### The band gap of crystals that contain gallium and the search for a match

There are 14 crystals that contain gallium to choose from. We want one with a band gap of 1.288 eV, give or take 0.060 eV. Each candidate is calculated in turn with HSE06@PBE in GPAW. The atom positions and cell shapes come from an earlier relaxation with r2SCAN+D3(BJ). We already know the mean atomic mass of all candidates. Here it is.

| candidate | mean atomic mass (u) |
|---|---|
| GaIn5Se4S2 (Cm) | 85.3 |
| AlGa3B2N6 (Cm) | 28.5 |
| Ga4Se3S (Cm) | 68.5 |
| Ga8Te2Se3S3 (Cm) | 71.6 |
| Ga2In2Te2SeS (Cm) | 91.9 |
| Ga2In2Se3S (P3m1) | 79.8 |
| Ga2TeS (R3m) | 74.8 |
| Ga2SeS (C2/m) | 62.6 |
| Ga2In6Te3Se5 (Pm) | 100.4 |
| GaAuF4 (Cmmm) | 57.1 |
| GaInSe2 (P-6m2) | 85.6 |
| Ga3In3Se4S2 (Cm) | 77.8 |
| GaS (R-3m) | 50.9 |
| GaTe (R3m) | 98.7 |

Earlier results for crystals that contain gallium show a pattern. Those with a higher mean atomic mass mostly have a smaller band gap. This guides the choice of the next candidate.

The first candidate is Ga2SeS. Its band gap comes out at 2.012 eV. To bring the value down, we need a higher mean atomic mass. GaInSe2 has 85.6 u and gives 1.255 eV. So the search has found its crystal. It took two runs.